Target: a change in volume per atom of 1.20 %, within 0.06 %, among 9 point defects in crystals that contain arsenic. Candidates are calculated one at a time with PBEsol in the unnamed plane-wave code.

For each candidate, the distance to the site's neighbours is already available from earlier calculations. Values are listed below.

```
candidate    crystal structure                                                                defect  mean distance to neighbours (Å)
Ga2InSbAs2                Imm2     Si-doped, −1% biaxial strain in the (001) plane, cell of 30 atoms                             2.46
TiAs                 NiAs type  Cr-doped, −0.8% biaxial strain in the (0001) plane, cell of 36 atoms                             2.52
Ga3In4AsP6                  Cm                                            Ge-doped, cell of 28 atoms                             2.51
SbAs3Te3Se3                 P1                                            Hf-doped, cell of 30 atoms                             2.78
BeSnAs2                  I-42d                                                                25% In                             2.62
AlIn2Sb2As                P3m1                                                              5.56% Si                             2.61
AlGa7As8                    Pm                                             N-doped, cell of 32 atoms                             2.04
Ga3Sb2As                 I-4m2                                                              11.1% Se                             2.62
Al2In3As5                  R3m                                            Pb-doped, cell of 40 atoms                             2.74
```

Guide for the choice: in earlier results on point defects in crystals that contain arsenic, those with a larger distance to the site's neighbours mostly had a larger change in volume per atom.

The first candidate is Cr-doped TiAs, with a change in volume per atom of -0.39 %. The value is too low. Pb-doped Al2In3As5, with a larger distance to the site's neighbours of 2.74 Å, comes next and gives 1.17 %. This crystal matches the target of 1.20 %. The search ends after two runs.